Here we search 9 crystals of space group I-42m for a volume per atom of 34.9 Å³ within 0.7 Å³. We run AM05 calculations in VASP, one candidate after the other.

The mean atomic mass of all candidates is known beforehand and is given in the table.

| candidate | mean atomic mass (u) |
|---|---|
| LuScAl2O6 | 36.99 |
| Zn2AlCuS4 | 43.69 |
| LuYAl2O6 | 41.38 |
| Zn2GaCuS4 | 49.03 |
| Zn2InCuS4 | 54.67 |
| Zn2GaCuTe4 | 96.80 |
| In2HgTe4 | 134.38 |
| ZnCu2GeSe4 | 72.62 |
| Cu2HgSnS4 | 71.83 |

Earlier results for crystals of space group I-42m show that those with a higher mean atomic mass mostly have a larger volume per atom. We use this to guide the choice.

We start with Zn2AlCuS4. Its volume per atom is 18.8 Å³. Since we are below the target, we move to a higher mean atomic mass. The candidate is In2HgTe4 (134.38 u), and it gives 35.2 Å³. This crystal is the one we were looking for, since its result lies within the tolerance of the target.